Search over biaxial strain in the (001) plane for the density of HfSiO4 (Cmmm)

Calculations with PBE in VASP determine the biaxial strain in the (001) plane at which the density of HfSiO4 (Cmmm) comes to 7.34 g/cm³, within 0.02 g/cm³. Runs are available only at -1.2, 0, +1.2 and +2.4 %.

The run at 0 % comes first and gives 7.23 g/cm³. So far the value was too low. The next setting, -1.2 %, lies on the side indicated by the fact that stretching a crystal usually lowers its density. Its result was 7.35 g/cm³. This is within the tolerance. The search ends after two runs. Interpolating between the runs places exactly 7.34 g/cm³ at about -1.10 %.